**Selecting from crystals of space group Pm that contain nitrogen by band gap**

Search over 12 crystals of space group Pm that contain nitrogen for a band gap of 4.27 eV, within 0.08 eV. One PBEsol calculation per candidate, run in VASP.

Known mean nearest-neighbour distances of the candidates, from earlier calculations:

```
candidate   mean nearest-neighbour distance (Å)
Al2GaBP2N2                                 1.87
Hf5GeN8                                    1.99
Al3InN4                                    1.91
HfTiRu2N2                                  2.06
Al7BN8                                     1.81
ZnAl2SnN4                                  1.92
Ta2RuCN2                                   2.02
TiNbWN3                                    2.15
YAlN2                                      2.10
Ga5In3N8                                   1.98
Ta2NbCN2                                   2.08
TaNbVCN2                                   2.05
```

Earlier results for crystals of space group Pm that contain nitrogen show that those with a larger mean nearest-neighbour distance mostly have a smaller band gap. This guides the choice of the next candidate.

Starting with ZnAl2SnN4: 0.78 eV.

Too low. Al7BN8, whose mean nearest-neighbour distance is 1.81 Å, is smaller in mean nearest-neighbour distance and gives 4.25 eV.

That is within the tolerance around the target of 4.27 eV, so this crystal is the answer. The search took two runs.